## Screening crystals of space group R3 for a specified band gap

Which of 11 crystals of space group R3 has a band gap of 3.1 eV, within 0.2 eV? To find out, the band gap was calculated for one candidate after another with BLYP in Quantum ESPRESSO. Before these calculations, the structures were relaxed using a different method, PBE. The mean atomic mass was already available for all the candidates and is listed below.

```
candidate   mean atomic mass (u)
ScAlGaInO6                 35.25
LaRu2BiO6                  64.60
LaRu2SbO6                  55.88
ScAl2InO6                  30.97
La2ScInO6                  53.36
Sc2AlBiO6                  42.19
Ta3CoW2Mo3                139.70
ScInBi2O6                  67.37
Cd2GeSnO6                  51.22
ScGa2InO6                  39.52
Y2ScInO6                   43.36
```

The choice of candidates was guided by earlier results for crystals of space group R3, in which a higher mean atomic mass is mostly accompanied by a smaller band gap.

The first candidate is LaRu2SbO6, and its band gap comes out as 0.0 eV.

As this is too low, a crystal with a lower mean atomic mass was needed, and ScAl2InO6, at 30.97 u, gives 3.4 eV.

Based on a straight line through the last two results, the mean atomic mass needed is about 33.17 u. The closest remaining candidate is ScAlGaInO6 (35.25 u), giving 3.2 eV.

The result is within the tolerance of the target, which means this is the crystal being looked for. The search took three runs.